# Biaxial strain in the (100) plane and the density of Zr2Se3S (Cm)

Search log for Zr2Se3S (Cm): which biaxial strain in the (100) plane gives a density of 5.17 g/cm³, with a tolerance of 0.01 g/cm³? Each point is a PBE+D3(BJ) calculation in VASP 6.6.1. Only -0.5, 0, +0.5 and +1 % are available as settings for the runs.

First run at 0 %: 5.25 g/cm³.

Current result is too high, and stretching a crystal usually lowers its density. That points to +0.5 %, which comes out at 5.21 g/cm³.

Drawing a straight line through the two latest results puts the target at about +1.00 %, so +1 % is used as the nearest available setting. Result: 5.17 g/cm³.

That is within tolerance, so the search stops here.